The aim was to find which of 11 crystals that contain magnesium had a transverse speed of sound of 2.229 km/s, within 0.050 km/s. The transverse speed of sound was calculated with PET-OMat-S in UPET for one candidate at a time.

Previously calculated values of the mean nearest-neighbour distance for the candidates were as follows.

| candidate | structure | mean nearest-neighbour distance (Å) |
|---|---|---|
| MgZnMo2O8 | P2 | 1.87 |
| Mg3ZnSi4N8 | P1 | 1.83 |
| Mg3ZnSe4 | P-43m | 2.54 |
| SrMgGe | P-6m2 | 2.96 |
| Mg3SnPb2Se6 | C2/m | 2.86 |
| MgCdGe2As4 | I-4 | 2.52 |
| MgCoF4 | Cmmm | 2.03 |
| Mg2Zn2Te3S | Pmm2 | 2.57 |
| Mg2Zn5Te6S | R3m | 2.64 |
| MgScTlAg | F-43m | 3.01 |
| LaPr3Mg8 | P-4m2 | 3.25 |

For crystals that contain magnesium, previous results indicated that the mean nearest-neighbour distance and the transverse speed of sound mostly moved in opposite directions, those with a larger mean nearest-neighbour distance having a lower transverse speed of sound. This informed the selection.

For MgCoF4, the first candidate, the calculated transverse speed of sound was 3.121 km/s. As the value exceeded the target, the next candidate was MgCdGe2As4, whose mean nearest-neighbour distance was larger at 2.52 Å. The result was 2.355 km/s. A straight line through the last two results put the target at a mean nearest-neighbour distance of about 2.60 Å. Of the candidates left, Mg2Zn2Te3S came nearest, at 2.57 Å, and it gave 2.034 km/s. To raise the result, a candidate with a smaller mean nearest-neighbour distance was selected, namely Mg3ZnSe4 (2.54 Å). It gave 2.268 km/s. This result identified the crystal that had been sought, after four runs.